Searching crystals that contain molybdenum for a target formation energy

Calculations with PBEsol in the unnamed code, made for one candidate at a time, are to find which of 11 crystals that contain molybdenum has a formation energy of -1.3962 eV/atom, within 0.0500 eV/atom.

The mean atomic mass of each candidate is already known and is listed below.

```
candidate	mean atomic mass (u)
VMoSiC (P3m1)	47
NiMoO3 (R-3)	41
Ta2WMoN4 (Pmm2)	87
Ca2TiMoO6 (P4/mmm)	32
Ti3Ru2Mo (P4/mmm)	74
ZrNbMo2N4 (P2/m)	54
TaW2Mo (P4mm)	161
V5Mo3 (P4/mmm)	68
Nb2Fe3Mo (R-3m)	75
Ti4Mo2CN (P-3m1)	51
TaWMo (P3m1)	154
```

The choice of candidates rests on earlier results for crystals that contain molybdenum: in these, a higher mean atomic mass usually comes with a higher formation energy.

The first candidate is V5Mo3, whose formation energy comes out as -0.1053 eV/atom.

Too high a result calls for a lower mean atomic mass. The choice falls on Ca2TiMoO6, whose mean atomic mass is 32 u, and it gives -2.8083 eV/atom.

By a linear estimate, a mean atomic mass of about 51 u should meet the target. Among the remaining crystals, Ti4Mo2CN lies nearest with 51 u. Its result is -0.6652 eV/atom.

A straight line through the last two results puts the target at a mean atomic mass of about 45 u. Among the crystals left, VMoSiC comes nearest, with 47 u, and it gives -0.2512 eV/atom.

With VMoSiC, the value moved away from the target instead of toward it. Evidently the mean atomic mass is not the only factor, and the search goes on. Since the value is too high, NiMoO3 is chosen next for its lower mean atomic mass of 41 u. It yields -1.4252 eV/atom.

This crystal is therefore the one sought, and the search ends.